### Finding a crystal with a chosen transverse speed of sound among crystals of the Cu3Au type

Among 15 crystals of the Cu3Au type, we look for a transverse speed of sound of 1.795 km/s. Anything within 0.080 km/s will do. The transverse speed of sound comes from PBE calculations in GPAW, done for one candidate after another.

Each candidate's mean atomic mass is known in advance. The table gives it:

```
candidate  mean atomic mass (u)
Ni3Ge                      62.2
TaIr3                     189.4
ZrAl3                      43.0
AlPt3                     153.1
Cu3Au                      96.9
YZr3                       90.6
Cu3Ge                      65.8
Pd3Ge                      98.0
FeCo3                      58.2
MnPd3                      93.5
ZnAg3                      97.2
Cd3Pd                     110.9
NbCo3                      67.4
VPd3                       92.6
PdPt3                     172.9
```

Here a rule from crystals of the Cu3Au type helps. As the mean atomic mass goes up, the transverse speed of sound mostly goes down in these crystals. We choose accordingly.

First up: NbCo3. We get a transverse speed of sound of 3.786 km/s.

Too high, so the next pick has a higher mean atomic mass. That is PdPt3, at 172.9 u, and it comes out at 1.835 km/s.

This crystal meets the target, 1.795 km/s, and we stop after two runs.